Dependence of the band gap of KNbO3 (cubic perovskite) on biaxial strain in the (001) plane

The aim is the biaxial strain in the (001) plane giving KNbO3 (cubic perovskite) a band gap of 2.58 eV, within 0.01 eV, found by G0W0@LDA calculations in ABINIT. Structures had previously been relaxed with PBEsol. The computed data cover only the settings -2, -1, 0, +1 and +2 %.

A first calculation at -1 % yields 2.63 eV. As the value is too high and the trend unknown, a second run at -2 % yields 2.67 eV.

By a straight line through the two latest runs, the target lies at about +0.2 %, so 0 % is next, giving 2.58 eV. The target of 2.58 eV is thus met within the tolerance.